Which of these 8 crystals that contain titanium has a minimum direct gap of 2.347 eV, within 0.100 eV? We calculate the minimum direct gap with LDA in SIESTA, one candidate at a time.

Before starting, it helps to look at what is already known. The mean nearest-neighbour distance of each candidate has been calculated before and is given below.

| candidate | mean nearest-neighbour distance (Å) |
|---|---|
| Li8TiO6 (R-3) | 1.90 |
| Ti4CoIr3Sb4 (P-43m) | 2.55 |
| Ti2Tl2AsPSe10 (Cm) | 2.45 |
| TiGeO4 (Cmmm) | 1.91 |
| TiO2 (P3_221) | 1.80 |
| SrTiO3 (P4mm) | 2.08 |
| TiSi3C4 (P3m1) | 1.90 |
| Zr3TiO8 (Amm2) | 2.01 |

Earlier results for crystals that contain titanium suggest a trend: a larger mean nearest-neighbour distance usually comes with a smaller minimum direct gap. The choice of candidates follows this trend. For Ti2Tl2AsPSe10, our first candidate, the calculation gives 0.521 eV. To bring the result up, we pick a crystal with a smaller mean nearest-neighbour distance, namely Zr3TiO8 at 2.01 Å. The calculation gives 2.822 eV. Drawing a straight line through the two latest results, we expect the target at a mean nearest-neighbour distance of about 2.10 Å. We take SrTiO3, at 2.08 Å, and obtain 2.193 eV. After three runs, the search ends without a match. The results so far, together with the rule that guided the search, place the wanted crystal at a mean nearest-neighbour distance between 2.01 Å and 2.08 Å, but none of the untried candidates falls in that range. The closest result was that of SrTiO3, at 2.193 eV.